**Search over pressure for a chosen density of SiC (P6_3mc)**

At which pressure does the density of SiC (P6_3mc) come to 3.22 g/cm³, within 0.01 g/cm³? The search answers this with PBE calculations in VASP. Calculations are available only at 0, 3, 6 and 9 GPa.

A first calculation at 0 GPa yields 3.17 g/cm³.

A result that is too low calls for a change of setting. The change is chosen because pressure raises the density. 3 GPa is taken next. It yields 3.22 g/cm³.

The target of 3.22 g/cm³ is reached within the tolerance. The search ends after two runs.